Finding the biaxial strain in the (010) plane that gives TiTaRe2 (Pmmm) a target mean nearest-neighbour distance

Using GPAW at the PBEsol level, we search for the biaxial strain in the (010) plane that brings the mean nearest-neighbour distance of TiTaRe2 (Pmmm) to 2.6709 Å within 0.0009 Å. Within this study, simulations are restricted to -1, 0, +1 and +2 %.

A first calculation at 0 % returns 2.6826 Å. Above target after one run, the search continues at +2 %, with a result of 2.6706 Å. The result agrees with the target of 2.6709 Å within the tolerance, and the search is complete. Between the runs, interpolation puts exactly 2.6709 Å at approximately +1.95 %.